### Searching among crystals that contain aluminium for a chosen formation energy

Which of 12 crystals that contain aluminium has a formation energy of -1.8149 eV/atom, within 0.0600 eV/atom? To answer this, PBE calculations are run in CP2K on one candidate after another. The following table collects the volume per atom of every candidate, taken from earlier calculations.

| candidate | structure | volume per atom (Å³) |
|---|---|---|
| AlGa3Sb3As | Cm | 28.7 |
| BaAl4 | I4/mmm | 23.8 |
| YAlN2 | P4/mmm | 12.3 |
| Al2In2Bi3P | Pmm2 | 32.9 |
| AlInO3 | cubic perovskite | 10.3 |
| Al2CoCu | P4mm | 13.0 |
| LiAlS2 | Pmmm | 21.7 |
| Al2CuRh | Heusler | 13.6 |
| Al2InAs2N | I-4m2 | 19.7 |
| AlInCu2O4 | P2/m | 12.3 |
| Al4Rh3 | I4/mmm | 15.0 |
| NbAlMo2 | Heusler | 16.1 |

The choice was guided by a trend seen in earlier results for crystals that contain aluminium, namely that a larger volume per atom mostly comes with a higher formation energy.

The first candidate is Al2InAs2N, and its formation energy comes out as -0.3141 eV/atom. This is too high, so a crystal with a smaller volume per atom is tried next: AlInO3, whose volume per atom is 10.3 Å³. It gives -1.7879 eV/atom. The result agrees with the target of -1.8149 eV/atom within the tolerance, and the search among the crystals ends here.